Here the task is to tune the biaxial strain in the (0001) plane until the band gap of AlGaO3 (R-3) is 3.624 eV, within 0.030 eV. The runs are done with PBEsol+D3 in SIESTA. The available runs cover -1.6, -0.8, 0, +0.8 and +1.6 %, and no other settings.

Our first run is at −0.8 %. The result is 4.108 eV. The value lies above the target, and one run alone does not show the direction. So we also calculate at +0.8 % and get 3.797 eV. Fitting a straight line through the last two runs gives about +1.69 % for the target. The next run is therefore at +1.6 %, the nearest available setting, and gives 3.619 eV. That meets the target of 3.624 eV within the tolerance, and the search ends.

The table gives the complete set of runs described above, from first to last.

```
strain (%),band gap (eV)
-0.8,4.108
0.8,3.797
1.6,3.619
```